# Finding the strain along [010] under uniaxial stress at which TiTa2VC4 (C2/m) reaches a set transverse strain

This search varies the strain along [010] under uniaxial stress for TiTa2VC4 (C2/m). The target transverse strain is 0.656 %, within 0.060 %. Each run is a calculation with PET-OMAD-S in UPET 0.3.1. Only the settings -2.4, -1.2, +1.2 and +2.4 % can be computed.

The first run, at +1.2 %, gives -0.314 %.

Result so far: too low. From physics, a crystal that is stretched in one direction usually shrinks across it. The search therefore continues with -2.4 %, which gives 0.668 %.

This lies within the tolerance. The search is complete after two runs.